Choice of a crystal among crystals that contain oxygen by shear modulus

A shear modulus of 32 GPa, within 4 GPa, is the target for a search among 11 crystals that contain oxygen. The calculations use PBEsol in Quantum ESPRESSO 7.5, one candidate after another. From earlier calculations, the candidates have the following values of formation energy:

```
candidate          structure  formation energy (eV/atom)
ZrSiO4              I4_1/amd                       -3.25
SrTiO3      cubic perovskite                       -3.28
Sr4Sb2O               I4/mmm                       -1.63
BaMg3O4                Pm-3m                       -2.09
LaNbSiGeO8             I-4m2                       -2.58
ZrHfSi2O8              I-4m2                       -3.28
AlGaAg2O4              P-3m1                       -1.65
BeO              zinc blende                       -2.83
RbClO4              P4_2/nmc                       -0.77
BeO                 P4_2/mnm                       -2.82
CaMgO2                  R-3m                       -2.85
```

The search is guided by a trend seen in earlier results for crystals that contain oxygen: where the formation energy is higher, the shear modulus is mostly lower. The first candidate is SrTiO3, with a shear modulus of 118 GPa. The result is too high. A crystal with a higher formation energy follows, AlGaAg2O4 at -1.65 eV/atom, and gives 55 GPa. A straight line through the last two results puts the target at a formation energy of about -1.05 eV/atom. Of the crystals left, RbClO4 comes nearest (-0.77 eV/atom) and gives 5 GPa. Since the value lies below the target, Sr4Sb2O is chosen next for its lower formation energy of -1.63 eV/atom. It yields 30 GPa. This crystal meets the target of 32 GPa within the tolerance and is the one that was looked for.